Adjusting the biaxial strain in the (001) plane to give TaWCN (Pm) a chosen density

For TaWCN (Pm), the task is to find the biaxial strain in the (001) plane at which the density comes to 14.8 g/cm³, give or take 0.1 g/cm³. The runs were done with r2SCAN in the unnamed code. Since the calculations can only be done at 0, +1.5, +3 and +4.5 %, the question really comes down to which of these settings gets closest.

I started at 0 %, which gives 15.2 g/cm³. The current result is too high, and stretching a crystal usually lowers its density. Putting those two together, the next setting to try was +3 %. It gave 14.5 g/cm³. The last two points, joined by a straight line, hit the target at about +1.7 %. The nearest setting to that is +1.5 %, which comes out at 14.8 g/cm³. Since this is within the tolerance, the search is finished, with three runs in total.

The table below collects all of these runs, in the sequence in which they were carried out.

\begin{tabular}{lr}
\hline
strain (\%) & density (g/cm³) \\
\hline
0 & 15.2 \\
3 & 14.5 \\
1.5 & 14.8 \\
\hline
\end{tabular}